This section determines the biaxial strain in the (010) plane required for Fe2CoPt2Ir3 (Pmm2) to reach a maximum atomic spin moment of 2.78 μB within 0.01 μB. All runs were performed in VASP 6.6.1 at the PBEsol level. Only the settings -3, -2, -1 and 0 % can be used for the runs.

At 0 %, the first calculation yielded 2.86 μB.
The first run was made at the extreme end of the available settings, and its result was too high. Only settings on one side therefore remain, and -1 % was taken next. It gave 2.82 μB.
A straight line through the last two runs reaches the target at about -2.0 %. The nearest available setting, -2 %, gave 2.77 μB.
This is within the tolerance of the target, and the search was ended after three runs.